We asked at which pressure the density of LiNbS2 (P6_3/mmc) reaches 4.8 g/cm³, to within 0.1 g/cm³, and answered this with PBEsol calculations in CP2K. Runs could be performed only at 0, 3, 6 and 12 GPa.

At 0 GPa, the first calculation yields 4.4 g/cm³. At this point the value is too low. It is known that pressure raises the density. Following this, we chose 3 GPa, which gives 4.5 g/cm³. A straight line through the last two runs reaches the target at about 12.0 GPa. The nearest available setting is 12 GPa, which gives 4.9 g/cm³. This is within the tolerance, so the search is complete.